Crystals that contain tungsten with a given formation energy

For 12 crystals that contain tungsten, the question is which one has a formation energy of -1.108 eV/atom within 0.100 eV/atom. Runs use LDA with VASP, one crystal at a time.

The candidates and their mean atomic masses, known in advance:

```
candidate	structure	mean atomic mass (u)
TaWS4	P-6m2	82.2
HfW3Si5	Cm	96.7
TaNbW2O8	Cmmm	64.1
Nb2W3Mo2	C2/m	132.7
CrWMo2N4	P-3m1	60.5
Ir2W	Cmcm	189.4
WMo2	Cmmm	125.2
HfCrW2N2	P4mm	104.4
W2N	I4_1/amd	127.2
ZrWO5	I4mm	50.7
TiNbW2Si4	Pmm2	77.6
Au4WO4	I4/mmm	115.1
```

Within crystals that contain tungsten, earlier data link a higher mean atomic mass with a higher formation energy in most cases. This guides the choice, and the rule is not applied beyond crystals that contain tungsten.

1. First candidate: HfW3Si5, giving -0.309 eV/atom.
2. Above target, so a lower mean atomic mass is needed. TaNbW2O8, at 64.1 u, gives -2.633 eV/atom.
3. A straight line through the last two results puts the target at a mean atomic mass of about 85.5 u. TaWS4 comes nearest among those left (82.2 u) and gives -1.108 eV/atom.

The value lies within the tolerance, so this crystal is the answer to the search.